### Finding the strain along [111] under uniaxial stress that gives CuS2 (Pa-3) a chosen volume per atom

The strain along [111] under uniaxial stress is adjusted until the volume per atom of CuS2 (Pa-3) lies within 0.01 Å³ of 15.32 Å³. Each run uses PBEsol as implemented in VASP. Each calculation must use one of the settings -3, -2, -1 and 0 %. Settings outside this list are not available.

The search begins at 0 %, which gives 15.51 Å³. It is known that stretching a crystal usually gives it more volume. With the current value too high, this fixes the side on which the next setting lies. The run at -1 % gave 15.44 Å³. Following a straight line through the two latest results, the target should lie near -2.7 %. The run is made at -3 % and yields 15.32 Å³. This result lies within the tolerance, so the search ends here.